### Matching a target minimum direct gap within sheets that contain tin

The question is which of 11 sheets that contain tin reaches a minimum direct gap of 1.17 eV within 0.05 eV. Each candidate gets its own PBE+D3(BJ) calculation in GPAW 26.7.0.

The mean nearest-neighbour distance of each candidate is known from earlier calculations:

```
candidate                  form  mean nearest-neighbour distance (Å)
SnSeS      parallel, Se over Se                                 2.64
CdSnS2                 2 layers                                 2.54
HfSn2Se5S          single layer                                 2.66
SnSe2              single layer                                 2.72
BaSnF4             single layer                                 2.34
TiSn4S10           single layer                                 2.53
ZrSnN2Cl2          single layer                                 2.31
Pt2SnS6            single layer                                 2.42
SnBiSbTe4          single layer                                 3.06
Sn2Se3S                3 layers                                 2.66
Zr2PtSnS8          single layer                                 2.47
```

Earlier results for sheets that contain tin show that those with a larger mean nearest-neighbour distance mostly have a smaller minimum direct gap. I use this to guide the choice. I start with ZrSnN2Cl2, which gives 1.65 eV. That is too high, so I take a crystal with a larger mean nearest-neighbour distance: BaSnF4, with 2.34 Å. It gives 4.45 eV. The result for BaSnF4 moved away from the target, against the rule of thumb, so the mean nearest-neighbour distance is not all that counts. I continue the search. To bring the value down I go to a larger mean nearest-neighbour distance: SnBiSbTe4 at 3.06 Å gives 0.82 eV. The result is too low. Next is HfSn2Se5S, whose mean nearest-neighbour distance is smaller at 2.66 Å, and it gives 0.85 eV. To bring the value up I go to a smaller mean nearest-neighbour distance: SnSeS at 2.64 Å gives 1.20 eV. That matches the target of 1.17 eV, so the search ends here after five runs.